Which of 14 crystals of space group R3m has an elastic constant C11 of 52.2 GPa within 10.0 GPa? The elastic constant C11 is calculated with PBEsol in the unnamed code, one candidate at a time. The table lists the mean nearest-neighbour distance of each candidate from previous calculations.

```
candidate    mean nearest-neighbour distance (Å)
AlIn3Sb3As                                2.6369
TiNbC                                     2.1193
CuSiAsS                                   2.2157
TiNbMoC2                                  2.1167
Sn4Te3Se                                  2.9749
Cd2SbCl                                   2.7447
Al7Sb3As4                                 2.5095
SrZnGaPt                                  2.6912
Mg4ZnCd3Te8                               2.7423
Cd3HgTe3S                                 2.6553
Sr2ClF3                                   2.4872
CuGeAsSe                                  2.3617
In7Sb6As                                  2.7799
Ga4SbAsP2                                 2.4088
```

Previous results for crystals of space group R3m link a larger mean nearest-neighbour distance mostly to a lower elastic constant C11, and the choice is based on this.

The search begins with AlIn3Sb3As, with an elastic constant C11 of 81.3 GPa. This is too high, so a crystal with a larger mean nearest-neighbour distance follows: Mg4ZnCd3Te8 (2.7423 Å), which gives 61.6 GPa. Mg4ZnCd3Te8 meets the target with 61.6 GPa, after two runs.